# Matching a wanted substitution energy within antimony-doped crystals

This search looks among 12 antimony-doped crystals for one whose substitution energy is 4.0 eV within 0.1 eV, calculating candidates one by one with r2SCAN in VASP. Earlier calculations provide the distance to the site's neighbours for every candidate, as summarised below.

| candidate | crystal structure | defect | mean distance to neighbours (Å) |
|---|---|---|---|
| SiGeO4 | Cmmm | Sb-doped, cell of 24 atoms | 2.038 |
| TiPdGe | P-62m | Sb-doped, cell of 27 atoms | 2.700 |
| Al2GaIn2P5 | R3m | Sb-doped, cell of 30 atoms | 2.613 |
| AgBiTe2 | R-3m | Sb-doped, cell of 28 atoms | 3.033 |
| Si4Ge3Sn | Cm | Sb-doped, cell of 32 atoms | 2.611 |
| Nb3Ge | Pm-3n | Sb-doped, cell of 32 atoms | 2.940 |
| RbNiCl3 | P6_3/mmc | Sb-doped, cell of 30 atoms | 2.629 |
| NiPdSi | P-62m | Sb-doped, cell of 27 atoms | 2.503 |
| YPtBi | half-Heusler | Sb-doped, cell of 24 atoms | 2.837 |
| NbH | I4/mmm | Sb-doped, cell of 32 atoms | 2.248 |
| Si7Ge | P2_1/m | Sb-doped, cell of 32 atoms | 2.569 |
| Hf2SnC | P6_3/mmc | Sb-doped, cell of 32 atoms | 3.192 |

For antimony-doped crystals, earlier results indicate that the substitution energy is mostly lower where the distance to the site's neighbours is larger, and the search made use of this.

The first calculation, for Sb-doped Si7Ge, yields 1.1 eV. This is too low, so a crystal with a smaller distance to the site's neighbours comes next: Sb-doped SiGeO4, whose distance to the site's neighbours is 2.038 Å. It gives 4.0 eV. This is the crystal that was sought, and the search ends here.